# Finding the biaxial strain in the (001) plane that gives ZnSnAs2 (I-42d) a chosen density

This section looks for the biaxial strain in the (001) plane at which the density of ZnSnAs2 (I-42d) comes to 5.741 g/cm³ (to within 0.006 g/cm³). The calculations use LDA in CP2K. Runs are possible at -1, -0.5, 0, +0.5 and +1 % and at no other settings.

At +1 %, the starting point, the result is 5.651 g/cm³. As things stand the result is too low. We know that stretching a crystal usually lowers its density, and this points towards 0 %. That setting gives 5.708 g/cm³. A straight line through the last two runs reaches the target at about -0.58 %. The nearest available setting is -0.5 %, which gives 5.738 g/cm³. The result falls within the tolerance, so no further runs are needed. In all, three runs were made.